Our task is to find, among 14 crystals that contain strontium, a crystal whose shear modulus is 28 GPa, within 2 GPa. Each candidate is calculated in turn with SevenNet-0, using SevenNet 0.13.0.

The mean nearest-neighbour distance of each candidate is known from earlier calculations and is listed below.

```
candidate   structure  mean nearest-neighbour distance (Å)
Sr2ZrRuO6      P4/mmm                                 2.18
BaSrZrTiO6       Pmm2                                 2.13
BaSrHf2O6        Cmmm                                 2.23
Sr5Zr3Si8          C2                                 2.70
Ba4SrO5        I4/mmm                                 2.68
Sr2NbSnO6      P4/mmm                                 2.22
SrRuO3         P4/mbm                                 2.12
Ba2Sr2BiSb       Imm2                                 3.47
Sr4RuSbO8        C2/m                                 2.14
Sr2ClF3           R3m                                 2.54
Sr3PbO4         Pm-3m                                 2.61
SrRu2PbO6        Imm2                                 2.11
Sr2SiN2Cl2       C2/m                                 2.29
SrCaPd8Sn4       I422                                 2.79
```

For crystals that contain strontium, earlier results suggest that mean nearest-neighbour distance and shear modulus mostly move in opposite directions. A candidate with a larger mean nearest-neighbour distance is therefore likely to have a lower shear modulus, and we choose accordingly.

We begin with SrRu2PbO6, for which the calculation gives 35 GPa. Since we are above the target, we choose a crystal with a larger mean nearest-neighbour distance. Sr2NbSnO6, at 2.22 Å, gives 70 GPa. For Sr2NbSnO6, the result went the wrong way despite the rule of thumb. Clearly the mean nearest-neighbour distance does not decide everything, and the search goes on. Since we are above the target, we choose a crystal with a larger mean nearest-neighbour distance. SrCaPd8Sn4, at 2.79 Å, gives 17 GPa. Joining the last two results by a straight line, we expect the target at a mean nearest-neighbour distance near 2.67 Å. The closest remaining candidate is Ba4SrO5 (2.68 Å), which gives 32 GPa. The last two results, joined by a straight line, reach the target at a mean nearest-neighbour distance of roughly 2.71 Å. Sr5Zr3Si8, with 2.70 Å, is the nearest candidate left, and its result is 28 GPa. This is the crystal we were looking for, and the search ends here after five runs.